Using PBEsol in Quantum ESPRESSO, we calculate the defect formation energy of 10 point defects in crystals that contain calcium one by one until a value of 2.1 eV, within 0.2 eV, is found. The following table lists the outward shift of the neighbours of the candidates, taken from earlier calculations.

| candidate | crystal structure | defect | mean outward shift of neighbours (Å) |
|---|---|---|---|
| CaMgNi4 | F-43m | Ni-on-Mg antisite, cell of 24 atoms | −0.034 |
| CaCuO2 | P4/mmm | O vacancy, cell of 31 atoms | −0.059 |
| CaCdO2 | P4/mmm | O vacancy (next to 4 Ca and 2 Cd), cell of 31 atoms | 0.027 |
| Ba3CaRu2O9 | P-3m1 | Ba vacancy (site 1 of 2), cell of 29 atoms | 0.035 |
| CaMgO2 | R-3m | O vacancy, cell of 27 atoms | 0.035 |
| CaPb3 | Cu3Au type | Ca vacancy, cell of 31 atoms | −0.081 |
| CaCdF4 | R-3m | Cd-on-Ca antisite, cell of 24 atoms | 0.000 |
| CaCo2P2 | I4/mmm | P-on-Co antisite, cell of 25 atoms | 0.160 |
| CaBrF | P4/nmm | Br vacancy, cell of 23 atoms | −0.002 |
| Ca2BrN | R-3m | Ca vacancy, +2.25% biaxial strain in the (0001) plane, cell of 27 atoms | 0.251 |

For point defects in crystals that contain calcium, earlier results indicate that the defect formation energy is mostly higher where the outward shift of the neighbours is larger. This trend guides the search.

For the Ba vacancy in Ba3CaRu2O9, the first candidate, the defect formation energy comes out as 6.6 eV.

Since the result exceeds the target, the next candidate has a smaller outward shift of the neighbours. This is the Ca vacancy in CaPb3 (−0.081 Å), which gives 2.0 eV.

With a result matching 2.1 eV, this crystal is the one sought, identified after two runs.